## Which of the crystals with the wurtzite structure has the wanted minimum direct gap

The task is to find, among 10 crystals with the wurtzite structure, one with a minimum direct gap of 3.139 eV, give or take 0.100 eV. Each candidate is calculated in turn with PBE0@PBE in GPAW 26.7.0. These calculations start from structures relaxed with PBE.

For every candidate, the mean atomic mass is already known:

<table>
<tr><th>candidate</th><th>mean atomic mass (u)</th></tr>
<tr><td>AlAs</td><td>51.0</td></tr>
<tr><td>MgTe</td><td>76.0</td></tr>
<tr><td>SiC</td><td>20.0</td></tr>
<tr><td>AlP</td><td>29.0</td></tr>
<tr><td>CdTe</td><td>120.0</td></tr>
<tr><td>GaP</td><td>50.3</td></tr>
<tr><td>AlN</td><td>20.5</td></tr>
<tr><td>ZnO</td><td>40.7</td></tr>
<tr><td>MgS</td><td>28.2</td></tr>
<tr><td>InP</td><td>72.9</td></tr>
</table>

Past calculations on crystals with the wurtzite structure point to a trend. A higher mean atomic mass mostly comes with a smaller minimum direct gap. This guides the choice of candidates. First up is InP, with a result of 1.765 eV. This is below the target. A candidate with a lower mean atomic mass should help, and ZnO has one, at 40.7 u. Its result is 3.170 eV. The result falls within the tolerance. This is the crystal the search set out to find.